Target: a mean nearest-neighbour distance of 2.5628 Å ± 0.0200 Å, among 12 crystals that contain nickel. Each mean nearest-neighbour distance is calculated individually with SevenNet-0 in SevenNet 0.13.0.

Known values of the mean atomic mass for the candidates:

```
candidate           mean atomic mass (u)
Zr3Ni2RuSi3 (P3m1)                    64
CoNi3Si4 (R3)                         43
Al4NiIr2Ru (R-3m)                     82
In2NiCuAgPd3 (Pm)                     97
NiRu3Si8 (Pm-3m)                      49
Al3Ni (R-3m)                          35
ZrNi2Sb (Heusler)                     83
Fe2CoNi (Cm)                          57
V2Ni2N (P4/mmm)                       47
CoNiCuRh (Cm)                         71
Fe3Ni2 (P4/mmm)                       57
Fe2Ni5Rh (Pmmm)                       64
```

For crystals that contain nickel, earlier results link a higher mean atomic mass to a larger mean nearest-neighbour distance in most cases. This trend guides which candidate is tried next.

The search begins with ZrNi2Sb, whose mean nearest-neighbour distance is 2.7355 Å. Since the value is too high, we choose Zr3Ni2RuSi3, whose mean atomic mass is lower at 64 u. The result is 2.5032 Å. The last two results, on a straight line, reach the target at a mean atomic mass of about 69 u. We take CoNiCuRh (71 u), the nearest remaining, and get 2.4919 Å. For CoNiCuRh, the result moved the wrong way. The mean atomic mass is evidently not the only factor. Since the value is too low, we choose Al4NiIr2Ru, whose mean atomic mass is higher at 82 u. The result is 2.5600 Å. This is the crystal the search was looking for.